Finding the biaxial strain in the (0001) plane that gives Mn2CoIrGe2 (P-6m2) a desired in-plane stress

Suppose we need the in-plane stress of Mn2CoIrGe2 (P-6m2) to be 8.00 GPa, within 0.90 GPa. Calculations with PBEsol in the unnamed code tell us which biaxial strain in the (0001) plane achieves this. Calculations are available only at the following settings: -2, -1, +1 and +2 %.

The search opens with a run at −1 %, which gives −4.94 GPa.

The value so far is too low. Since more stretching needs more tensile stress, the next setting to try is +1 %, which gives 4.37 GPa.

From a linear estimate based on the last two runs, the target should be reached near +1.8 %. The closest setting we can use is +2 %, and it yields 8.20 GPa.

This is within the tolerance, so the search ends here after three runs.